For Ga5InN6 (Cm), the biaxial strain in the (001) plane giving a mean nearest-neighbour distance of 1.9429 Å (within 0.0005 Å) is determined by LDA calculations in CP2K 2026.2. Runs can be made at -1.5, -1, -0.5 and 0 % and at no other settings.

The first run, at 0 %, gives 1.9494 Å. The current value is too high, and stretching a crystal usually moves its atoms apart. The search therefore moves to -0.5 %, which yields 1.9463 Å. A linear estimate from the last two runs gives about -1.05 %. The closest setting available is -1 %, which yields 1.9426 Å. This is within tolerance of the target, 1.9429 Å, and the search ends after three runs.